The task: find, among 8 films with (11-20) faces, one with an ionisation energy of 8.6 eV, to within 0.1 eV. Each candidate is calculated separately with PBE0@PBE in GPAW 26.7.0. Geometry: relaxed with PBE before the calculations shown here. Earlier calculations give the band gap of each candidate:

| candidate | crystal structure | film | band gap (eV) |
|---|---|---|---|
| AlGa2As2P(11-20) | P3m1 | 4.0 Å | 3.2 |
| ZrCdSeC(11-20) | P3m1 | 8.0 Å | 2.2 |
| ZnSiN2(11-20) | R3m | 7.7 Å | 3.2 |
| GeTe(11-20) | R3m | 8.5 Å | 1.7 |
| AlN(11-20) | wurtzite | 9.4 Å | 4.9 |
| CaCd2As2(11-20) | P-3m1 | 8.9 Å | 1.5 |
| LiTaO3(11-20) | R3c | 7.8 Å | 5.6 |
| HfAlN2F(11-20) | P-6m2 | 11.6 Å | 2.4 |

Earlier results for films with (11-20) faces give a useful rule. A larger band gap mostly comes with a higher ionisation energy. So the band gap guides the choice.

We start with AlGa2As2P(11-20). The result is 6.3 eV.

Below the target. Next candidate: LiTaO3(11-20), with a larger band gap of 5.6 eV. Result: 8.6 eV.

That matches the target. The search stops here.